### Setting the mean nearest-neighbour distance of Li5HfP3 (C2/c) by adjusting the biaxial strain in the (001) plane

Question: for which biaxial strain in the (001) plane is the mean nearest-neighbour distance of Li5HfP3 (C2/c) equal to 2.505 Å, within 0.002 Å? I settle it with calculations at the PBE level in GPAW 26.7.0. I can only carry out calculations at -2.4, -1.6, -0.8 and 0 % and at no other setting.

I start at 0 %, which gives 2.535 Å. So far the value is too high. From physics, stretching a crystal usually moves its atoms apart. I therefore continue with −1.6 %, and the result is 2.517 Å.

The straight line through the last two runs crosses the target at about −2.67 %. I therefore calculate at −2.4 %, the nearest setting, which yields 2.504 Å. This satisfies the tolerance, so no further run is needed.